Calculations with HSE06@PBE in GPAW 26.7.0 search 12 crystals that contain lead for a minimum direct gap of 5.6 eV, within 0.2 eV. One candidate is calculated at a time. All structures were first relaxed with PBE. The values were then calculated on these structures. The table lists the candidates with their known mean atomic mass.

```
candidate,mean atomic mass (u)
Cd5Pb3Te8 (Cm),137.8
Si3Pb2C5 (C2),55.9
CdPb2Cl6 (I4/mmm),82.2
BaHf2PbO6 (I-42m),79.8
PbZrO3 (cubic perovskite),69.3
Hg3WPb3Sb2O14 (P321),81.5
BaZr2PbO6 (I-42m),62.3
Pb2SeS (P4mm),131.4
TaAlPb2O6 (P4/mmm),71.8
GePb2SeS2 (P3m1),105.0
PbSO4 (Pmn2_1),50.5
SrHf2PbO6 (P4mm),74.8
```

The search was guided by earlier results for crystals that contain lead. In these, the minimum direct gap is mostly smaller where the mean atomic mass is higher.

First, CdPb2Cl6 is tried. It gives a minimum direct gap of 3.7 eV. This is too low. A crystal with a lower mean atomic mass is next. This is PbSO4, with a mean atomic mass of 50.5 u. It gives 5.5 eV. This crystal is the one sought. The search needed two runs in total.